Among 9 sheets that contain sulfur, a crystal with an electron affinity of 3.753 eV is sought, within a tolerance of 0.070 eV. Each candidate is calculated in turn, with r2SCAN in GPAW. The candidates and their band gap, as obtained in earlier calculations, are as follows.

| candidate | band gap (eV) |
|---|---|
| Sc2Ge2S5 | 1.2 |
| WMoTe3S | 1.1 |
| Al4Se3S | 2.3 |
| Sc2Sn2S5 | 0.3 |
| Pb8SeS7 | 2.0 |
| Sc2Pb2S5 | 0.8 |
| Zr3HfTe2Se4S2 | 0.4 |
| W2MoTe2Se2S2 | 1.5 |
| ZrHf2TiS8 | 1.1 |

The choice is guided by a trend seen in earlier results for sheets that contain sulfur: where the band gap is larger, the electron affinity is mostly smaller. First, Sc2Ge2S5 was calculated, giving 4.987 eV. The value lies above the target. The next calculation was for Pb8SeS7, which has a larger band gap (2.0 eV), and the result was 2.595 eV. Drawing a straight line through the previous two results pointed to a band gap of about 1.6 eV. Among those left, W2MoTe2Se2S2 (1.5 eV) was closest. Its result was 3.798 eV. This identifies the crystal in question, and no further candidates were examined.